The goal is a strain normal to the plane of −0.4 % for AlInP2 (P3m1), within 0.1 %, by adjusting the biaxial strain in the (0001) plane. The runs below were done with GFN1-xTB in tblite 0.8.0. The set of settings is fixed at -1.6, -0.8, +0.8 and +1.6 %, and runs outside that set are not possible.

The first run, at −1.6 %, gives 1.0 %.

Here it helps to recall that a crystal that is stretched in a plane usually gets thinner across it. The value is currently too high, so the next run uses −0.8 % and gives 0.5 %.

From a straight line through the two most recent results, the target should be at about +0.64 %. The run at +0.8 %, as close as possible to that, gives −0.4 %.

That falls within the tolerance around the target, which ends the search.